The aim is to identify, among 9 films with (001) faces, one with an ionisation energy of 6.088 eV within 0.060 eV. The candidates are calculated one after the other with PBE in VASP 6.6.1. Earlier calculations provide the band gap for every candidate. These values are collected in the following table.

| candidate | crystal structure | film | band gap (eV) |
|---|---|---|---|
| GaN(001) | rock salt | 8.5 Å | 0.236 |
| CsI3(001) | Pnma | 15.7 Å | 1.953 |
| Si(001) | diamond | 4.1 Å, H-capped | 2.304 |
| SrLiSbS3(001) | P2_1/c | 12.1 Å | 1.818 |
| Rb2KI3(001) | – | 11 Å, Rb at the surface | 3.909 |
| PbSeO3(001) | P2_1/m | 19.2 Å | 3.076 |
| Al2O3(001) | C2/m | 22.0 Å | 2.802 |
| NaBiO2(001) | C2/c | 9.6 Å | 1.917 |
| LuScO3(001) | C2/m | 11.7 Å | 3.924 |

The selection makes use of the observation, from earlier results for films with (001) faces, that a larger band gap is mostly accompanied by a higher ionisation energy.

As the first candidate, PbSeO3(001) is taken. Its ionisation energy comes out as 5.750 eV.

Since the value falls short of the target, a candidate with a larger band gap is chosen, namely Rb2KI3(001) (3.909 eV). The calculation yields 5.483 eV.

For Rb2KI3(001), the result departs from the target instead of approaching it. The band gap therefore cannot be the sole guide, and the search goes on. Since the value falls short of the target, a candidate with a larger band gap is chosen, namely LuScO3(001) (3.924 eV). The calculation yields 6.059 eV.

With this, the crystal that was sought has been found.